For W2MoSe3S3 (single layer), we search for the share of S replaced by Te that brings the band gap to 1.35 eV, within 0.02 eV. Each run uses PBE+rVV10L in VASP. Before these calculations, the crystal structures were relaxed with PBEsol. Only the settings 0, 33.3, 66.7 and 100 % are available for a run, and the search stays within them.

We start at 66.7 % and obtain 1.49 eV.

We need a second point, because the value is too high and one run does not show the way. At 100 % we get 1.35 eV.

This lies within the tolerance, so the search stops after two runs.